Finding the pressure at which the volume per atom of PdTe2 (CdI2 type) is 25.683 Å³, within 0.100 Å³, took several rVV10 calculations in VASP 6.6.1, which I describe below. Bear in mind that the calculations can be set up at 0, 1.5, 3 and 6 GPa and at no other settings.

I started at 0 GPa and got 26.303 Å³. The value so far was too high, and since pressure lowers the volume per atom, the next setting had to lie on the side that corrects this. I chose 3 GPa, which gave 25.077 Å³.

A linear estimate from the last two runs gives roughly 1.5 GPa, and since 1.5 GPa is the nearest available setting, I ran that and obtained 25.636 Å³. Since this lies within the tolerance, the search was complete after three runs.